At which pressure does ZrRu (CsCl type) reach a mean nearest-neighbour distance of 2.776 Å, within 0.004 Å? We answer this with PBEsol calculations in Quantum ESPRESSO. Only the settings 0, 5, 10 and 20 GPa are available for runs.

Starting at 0 GPa, the calculation yields 2.798 Å. So far the result is too high. Given that pressure usually brings the atoms closer together, 10 GPa is the natural next step, and it gives 2.755 Å. Next, a linear estimate: about 5.1 GPa. The nearest available setting is 5 GPa, and it gives 2.776 Å. The target of 2.776 Å is thus met within the tolerance after three runs.